The question is which shear strain between [110] and [001] brings the band gap of CaO (rock salt) to 3.52 eV, within 0.01 eV. Calculations with PBEsol in ABINIT answer it. The available settings are 0, +1.8, +3.6 and +5.4 %. No others can be run.

The search starts at 0 %. The result is 3.55 eV.

The first setting lay at the edge of the range. The resulting value was too high. The search could only continue in one direction. It continued with +3.6 %. The value there is 3.48 eV.

The linear estimate from the last two runs is about +1.5 %. The closest setting on offer is +1.8 %. The result is 3.52 eV.

The value falls inside the tolerance. The search took three runs in all.